**Mean nearest-neighbour distance across crystals with the rock-salt structure: locating a target value**

The question is which of 11 crystals with the rock-salt structure has a mean nearest-neighbour distance of 3.19 Å, within 0.04 Å. The mean nearest-neighbour distance is calculated with MS2 in GPAW, one candidate at a time.

For all candidates, the mean atomic mass is available beforehand:

```json
[
  {"candidate": "YP", "mean atomic mass (u)": 60},
  {"candidate": "AlN", "mean atomic mass (u)": 20},
  {"candidate": "AlAs", "mean atomic mass (u)": 51},
  {"candidate": "HfC", "mean atomic mass (u)": 95},
  {"candidate": "ScP", "mean atomic mass (u)": 38},
  {"candidate": "CdO", "mean atomic mass (u)": 64},
  {"candidate": "TiC", "mean atomic mass (u)": 30},
  {"candidate": "GeAs", "mean atomic mass (u)": 74},
  {"candidate": "AgBr", "mean atomic mass (u)": 94},
  {"candidate": "TlCl", "mean atomic mass (u)": 120},
  {"candidate": "RbCl", "mean atomic mass (u)": 60}
]
```

Earlier results show a trend among crystals with the rock-salt structure: the mean atomic mass and the mean nearest-neighbour distance mostly rise together, so a higher mean atomic mass points to a larger mean nearest-neighbour distance. The candidates are chosen accordingly. First, GeAs is calculated, giving a mean nearest-neighbour distance of 2.67 Å. With the result below the target, the search moves to a higher mean atomic mass and takes HfC (95 u), which gives 2.31 Å. The step to HfC led away from the target, against the rule of thumb, so the mean atomic mass cannot be the whole story. The search carries on. A value that is too low calls for a higher mean atomic mass, so TlCl, whose mean atomic mass is 120 u, is calculated next, giving 3.20 Å. This crystal meets the target of 3.19 Å, so the search ends after three runs.